## Finding the biaxial strain in its plane that gives InI (single layer) a chosen electron affinity

The aim is to find the biaxial strain in its plane at which InI (single layer) has an electron affinity of 2.721 eV, to within 0.008 eV. Each trial setting is calculated with PBEsol using GPAW. Runs are available at -1.6, -0.8, 0, +0.8 and +1.6 % and at no other settings.

We begin at 0 % and obtain 2.811 eV. The result is higher than wanted. Which way to move is not yet known from one run, so the next calculation is at +0.8 %. It gives 2.848 eV. From the last two results, a linear estimate places the target at roughly −1.95 %. The run at −1.6 %, the nearest available setting, yields 2.719 eV. With this result inside the tolerance, we stop after three runs.